The task is to find the biaxial strain in the (0001) plane at which the density of AlInSbAs (R3m) reaches 5.085 g/cm³, within 0.010 g/cm³. PET-OMAD-S calculations in UPET provide the answer. The available runs cover -3.6, -2.4, -1.2 and 0 % and no settings in between.

At 0 %, the first run yields 4.916 g/cm³.
The current result is too low, and stretching a crystal usually lowers its density. The search therefore tries -2.4 % next and obtains 5.085 g/cm³.
The result lies within the tolerance, which ends the search after two runs.